**Selection from crystals that contain zinc by formation energy**

Which of 14 crystals that contain zinc has a formation energy of −0.916 eV/atom, within 0.050 eV/atom, is examined here with PBEsol in GPAW, the formation energy being calculated for one candidate at a time.

The following table lists the candidates together with their mean nearest-neighbour distance, taken from earlier calculations.

| candidate | structure | mean nearest-neighbour distance (Å) |
|---|---|---|
| ZnAu | R-3m | 2.729 |
| MgZn5S6 | P3m1 | 2.329 |
| ZnGa2Se4 | I-4 | 2.435 |
| ZnCdHg2Te4 | P-42m | 2.705 |
| Zn2AgSn | F-43m | 2.875 |
| Zn2BeTeSe2 | P3m1 | 2.363 |
| MgZnSe2 | R-3m | 2.663 |
| MgZn2SeS2 | I-4m2 | 2.374 |
| Sr2ZnTeO6 | C2/m | 2.058 |
| ZnAl | WC type | 2.792 |
| Zn2CdO3 | R3 | 1.998 |
| Zn4SiGe3As8 | C2 | 2.395 |
| Na6ZnCd2 | C2/m | 2.984 |
| Zn4Fe3 | C2/m | 2.558 |

The choice of candidates was guided by earlier results for crystals that contain zinc, according to which those with a larger mean nearest-neighbour distance mostly show a higher formation energy.

1. For Zn2CdO3, the first crystal calculated, the formation energy comes out as −1.283 eV/atom.
2. The value is too low, and Sr2ZnTeO6, having a larger mean nearest-neighbour distance of 2.058 Å, is therefore examined. It gives −2.111 eV/atom.
3. For Sr2ZnTeO6, the result departs from the target rather than approaching it, which shows that the mean nearest-neighbour distance does not fully determine the outcome. The search proceeds. To raise the result, a crystal with a larger mean nearest-neighbour distance is selected: Zn4Fe3 (2.558 Å). Its calculation yields 0.049 eV/atom.
4. Linear estimation based on the previous two results points to a mean nearest-neighbour distance of about 2.335 Å. Accordingly, MgZn5S6, with 2.329 Å, is calculated next, giving −0.918 eV/atom.

This crystal meets the target within the tolerance and is thus the one being looked for.